**A target shear modulus among crystals that contain phosphorus**

Among 10 crystals that contain phosphorus, the task is to find a crystal whose shear modulus is 39.92 GPa to within 1.00 GPa. The shear modulus is calculated with LDA, in CP2K 2026.2, candidate by candidate. Below is the mean nearest-neighbour distance of each candidate, taken from earlier calculations.

```
candidate	structure	mean nearest-neighbour distance (Å)
Ga4SbAsP2	I-4	2.390
Ga4AsP3	I-42m	2.350
In2PBr	Pmn2_1	2.634
Ga4Sb3P	P-43m	2.484
In6As5P	P3m1	2.595
Al2GaP3	I-4m2	2.346
InP	WC type	2.752
YScP2	P4/mmm	2.694
Al6SbAs4P	C222	2.425
GaSb3As3P	Pmm2	2.577
```

Earlier results for crystals that contain phosphorus show that those with a larger mean nearest-neighbour distance mostly have a lower shear modulus, which guides the choice. A first calculation, for Al2GaP3, gives 51.42 GPa. That is too high. The next candidate has a larger mean nearest-neighbour distance: Al6SbAs4P (2.425 Å), which gives 41.63 GPa. By a linear estimate, the target corresponds to a mean nearest-neighbour distance of about 2.439 Å. Of the remaining candidates, Ga4Sb3P is closest at 2.484 Å. Its result is 37.31 GPa. Search closed without a match. On the results so far and the rule guiding the search, the wanted crystal should have a mean nearest-neighbour distance between 2.425 Å and 2.484 Å, but none of the untried candidates falls within that range. The nearest result was that of Al6SbAs4P, at 41.63 GPa.